Our question concerns MoN (NiAs type): which share of Mo replaced by Nb yields a lattice parameter a of 2.8403 Å within 0.0060 Å? We proceed by running HSE06 calculations in the unnamed plane-wave code. Calculations are available only at 0, 33.3, 50, 83.3 and 100 %, so the answer has to be one of these settings.

The search opens with a run at 83.3 %, which gives 2.8915 Å. We are above the target, but one result is not enough to fix the direction. A run at 100 % gives 2.9064 Å. Drawing a straight line through the last two results, we expect the target near 26 %. We therefore run at 33.3 %, the closest available setting, and obtain 2.8577 Å. A linear estimate based on the last two results gives about 9 %. The closest setting available is 0 %, and there the result is 2.8258 Å. The target of 2.8403 Å lies between the results for 0 % and 33.3 %, which are neighbouring settings, but neither result is within the tolerance. The closer of the two is 0 %, at 2.8258 Å. A straight line between them would reach the target at about 15 %.